## Adjustment of the share of Si replaced by Ti for a chosen lattice parameter c of SiO2 (rutile)

This section determines the share of Si replaced by Ti at which SiO2 (rutile) has a lattice parameter c of 2.97 Å, to within 0.01 Å, using PBE calculations in GPAW. Only a fixed set of settings could be run, namely 0, 25, 50, 75 and 100 %.

I began at 75 %, which gave 2.92 Å. As the result was below the target and its direction of change was not yet known, I tried 50 % next and obtained 2.88 Å.

The last step went the wrong way, so I moved to 100 %, on the other side, which gave 2.97 Å. The result meets the target of 2.97 Å within the tolerance, which ended the search after three runs.